Question: for which pressure is the mean nearest-neighbour distance of Si3N4 (P6_3/m) equal to 1.720 Å, within 0.001 Å? I settle it with calculations at the PBEsol level in Quantum ESPRESSO. The settings available to me are 0, 2.5, 5 and 7.5 GPa, and nothing in between.

At 0 GPa I obtain 1.737 Å. So far the value is too high. From physics, pressure usually brings the atoms closer together. I therefore continue with 2.5 GPa, and the result is 1.731 Å. The straight line through the last two runs crosses the target at about 7.1 GPa. I therefore calculate at 7.5 GPa, the nearest setting, which yields 1.720 Å. I am now within the tolerance of the target and stop after three runs.